The task was to find the biaxial strain in the (010) plane at which the minimum direct gap of LaScSi2O7 (C2) reached 4.774 eV, within 0.007 eV. This was answered with calculations using PBEsol in GPAW. All structures used here had first been relaxed with r2SCAN. Runs were limited to 0, +0.8, +1.6 and +2.4 %, and the answer was sought among these settings only.

The first run, at +2.4 %, gave 4.681 eV. The first result, obtained at the end of the available range, was too low. Only one direction was left to search, and +1.6 % was tried next. It gave 4.769 eV. This was within the tolerance, and the search ended there.